The question is which of 16 films that contain aluminium has an electron affinity of 3.99 eV, within 0.05 eV. The electron affinity is calculated with LDA in GPAW 26.7.0, one candidate at a time. For the structures themselves, a prior relaxation with PBE was used.

Here is the band gap for each candidate, taken from earlier calculations:

```json
[
  {"candidate": "AlGaSbAs(11-20)", "crystal structure": "R3m", "film": "10.6 Å", "band gap (eV)": 0.5},
  {"candidate": "Al3SbAs2(110)", "crystal structure": "–", "film": "12 Å, Sb at the surface", "band gap (eV)": 0.5},
  {"candidate": "InAlN2(11-20)", "crystal structure": "R3m", "film": "10.0 Å", "band gap (eV)": 0.8},
  {"candidate": "AlInP2(11-20)", "crystal structure": "R3m", "film": "6.1 Å", "band gap (eV)": 0.6},
  {"candidate": "VAlO4(100)", "crystal structure": "I-4m2", "film": "7.4 Å", "band gap (eV)": 1.3},
  {"candidate": "AlIn2AsP2(11-20)", "crystal structure": "P3m1", "film": "6.2 Å", "band gap (eV)": 0.6},
  {"candidate": "InAlSb2(11-20)", "crystal structure": "R3m", "film": "9.1 Å", "band gap (eV)": 0.9},
  {"candidate": "Al5P4N(100)", "crystal structure": "Imm2", "film": "7.5 Å", "band gap (eV)": 1.4},
  {"candidate": "RbAlF4(100)", "crystal structure": "P4/mbm", "film": "10.4 Å", "band gap (eV)": 5.6},
  {"candidate": "Al2Ga3As3P2(100)", "crystal structure": "Imm2", "film": "6.0 Å", "band gap (eV)": 0.4},
  {"candidate": "YSc2AlN4(110)", "crystal structure": "–", "film": "10 Å, Al at the surface", "band gap (eV)": 0.3},
  {"candidate": "Al2CS(11-20)", "crystal structure": "R3m", "film": "13.8 Å", "band gap (eV)": 0.8},
  {"candidate": "AlGa3AsP3(010)", "crystal structure": "Cm", "film": "5.9 Å", "band gap (eV)": 0.4},
  {"candidate": "AlP(11-20)", "crystal structure": "wurtzite", "film": "11.7 Å", "band gap (eV)": 1.9},
  {"candidate": "AlAs(110)", "crystal structure": "zinc blende", "film": "10.1 Å", "band gap (eV)": 0.8},
  {"candidate": "Al2PN(11-20)", "crystal structure": "R3m", "film": "7.0 Å", "band gap (eV)": 1.3}
]
```

To pick the next candidate, it helps that earlier results for films that contain aluminium show the electron affinity mostly falling as the band gap rises: a larger band gap tends to mean a smaller electron affinity.

Starting with YSc2AlN4(110), the result is 4.64 eV.

With the last result too high, VAlO4(100) follows (band gap 1.3 eV, which is larger), and it gives 7.04 eV.

Against expectation, VAlO4(100) lands further from the target, which shows that band gap isn't the only factor. Since the result is above the target, I picked RbAlF4(100), with a larger band gap of 5.6 eV, and got 1.90 eV.

To bring the value up, AlP(11-20) is next, as its band gap is smaller (1.9 eV). The result is 3.96 eV.

It falls within the tolerance, so the crystal has been found.